TiSi (Pnma): thickness of a film with (010) faces required for a given work function

Calculations with LDA in VASP are used to find the thickness of a film with (010) faces at which the work function of TiSi (Pnma) equals 4.354 eV to within 0.020 eV. Structures used here come from an earlier relaxation with PBEsol. Calculations are restricted to the settings 3.6, 5.4, 7.2 and 9.1 Å.

The initial calculation is made at 7.2 Å and returns 4.208 eV. The result lies below the target. A second run at 9.1 Å is made to find the direction and yields 4.165 eV. The step was in the wrong direction. A run at 3.6 Å, on the other side, returns 4.493 eV. The results at 3.6 Å and 7.2 Å bracket the target. A run at 5.4 Å, between them, yields 4.342 eV. This is within tolerance of the target, and the search ends.